## Screening crystals of space group P-3m1 for a wanted value of the density

Out of 10 crystals of space group P-3m1 we seek one whose density is 5.709 g/cm³ to within 0.200 g/cm³, computing the density for one candidate at a time with PBE in VASP 6.6.1. The following table lists the candidates with their mean atomic mass, which is known beforehand.

```
candidate,mean atomic mass (u)
Si7P,28.4
Si2Sb2Te,85.5
MgO,20.2
Sc3H2,27.4
LiTi2P3,32.6
ZnSnN2,53.0
NbTe7,123.3
NbMo3Te8,116.8
In3Cl2,83.1
Ti2NbB3,36.8
```

Among crystals of space group P-3m1, a higher mean atomic mass has mostly gone together with a higher density in earlier results. The search uses this as a guide. Candidate 1 is NbMo3Te8, giving 6.961 g/cm³. The value is too high. We move to a lower mean atomic mass and take Si2Sb2Te (85.5 u), which gives 5.627 g/cm³. This value satisfies the tolerance, and the search among the crystals stops with this one.